We look for the biaxial strain in the (0001) plane that gives Bi4TeSe3 (R-3m) a volume per atom of 28.127 Å³, within 0.020 Å³. Each run is an LDA calculation in CP2K. The available settings are -1, 0, +1 and +2 %. No other values can be used.

At 0 %, the first run gives 28.017 Å³. With +1 % we get 28.127 Å³. We chose this setting because the last value was too low and stretching a crystal usually gives it more volume. The result is within the tolerance. The search is done.